The aim of this numerical experiment is to find, among 12 crystals that contain tantalum, one whose density of states at the Fermi level is 0.310 states/eV per atom within 0.020 states/eV per atom. The density of states at the Fermi level is calculated with PBE in SIESTA, one candidate at a time. Values of the volume per atom from earlier calculations are available for all candidates and are listed below.

| candidate | structure | volume per atom (Å³) |
|---|---|---|
| TaMoSi2Ge2 | Cm | 15.15 |
| TaN | WC type | 10.97 |
| Ca2TiTaO6 | Fm-3m | 12.41 |
| TaSiGe | I4mm | 15.67 |
| TaC | zinc blende | 14.07 |
| TaAlW | P-6m2 | 17.01 |
| Sr2TiTaO6 | Fm-3m | 12.86 |
| TiTaO4 | Cmmm | 11.41 |
| TaNbC | P3m1 | 14.05 |
| TaZn2 | cubic Laves | 14.79 |
| TaW | Cmmm | 17.09 |
| TaWSi2Ge2 | Cm | 15.18 |

Since earlier results for crystals that contain tantalum show a higher density of states at the Fermi level mostly accompanying a larger volume per atom, this relation serves as a guide in the search.

For TaNbC, with which the search opens, the result is 0.251 states/eV per atom.

Because the last result is too low, we move to TaZn2, whose volume per atom of 14.79 Å³ is larger. The calculation yields 0.370 states/eV per atom.

By a straight line through the last two results, the target lies near a volume per atom of 14.42 Å³. TaC comes closest among the rest (14.07 Å³) and gives 0.362 states/eV per atom.

With the target set at 0.310 states/eV per atom, the computed values and the rule behind the search indicate that the crystal sought should have a volume per atom somewhere between 14.05 Å³ and 14.07 Å³. None of the untried candidates lies in that range, so the search ends after three runs. The result that came nearest was 0.362 states/eV per atom, obtained for TaC.